Selection from crystals that contain hafnium by formation energy

Using MACE-MPA-0 in MACE, we calculate the formation energy of 14 crystals that contain hafnium in sequence until one reaches -1.05 eV/atom within 0.10 eV/atom.

The mean atomic mass of each candidate is already known and listed below.

| candidate | structure | mean atomic mass (u) |
|---|---|---|
| HfTiNb2N4 | Pmm2 | 58.5 |
| Hf3W2N5 | R-3m | 97.3 |
| HfSnO3 | cubic perovskite | 69.0 |
| ZrHfPb2O6 | P4mm | 78.0 |
| HfTi3O8 | I4/mmm | 37.5 |
| Zr3HfO8 | C222 | 48.3 |
| ZrHf3O8 | Pmmm | 62.9 |
| Hf6GaPb | Pm-3 | 168.5 |
| HfNi2Si2 | I4/mmm | 70.4 |
| ZrHfNb2O8 | C2/m | 48.6 |
| Hf2GeSnO8 | Cmmm | 56.4 |
| HfSiC2 | P6_3mc | 57.6 |
| ZrHf7N8 | P-6m2 | 90.8 |
| Hf8C5 | R-3m | 114.5 |

Among crystals that contain hafnium, previous calculations indicate that those with a higher mean atomic mass tend to have a higher formation energy. The search uses this trend.

For Hf2GeSnO8, the first candidate, the formation energy comes out as -2.71 eV/atom. To raise the result, the search moves to a higher mean atomic mass with ZrHf7N8 (90.8 u), which gives -1.77 eV/atom. Drawing a straight line through the last two results suggests a mean atomic mass near 117.1 u. The nearest remaining candidate is Hf8C5 (114.5 u), giving -0.81 eV/atom. The last two results, joined by a straight line, point to a mean atomic mass of roughly 108.6 u. Hf3W2N5, with 97.3 u, is nearest among those left and returns -1.08 eV/atom. After four runs, this crystal is identified as the one sought.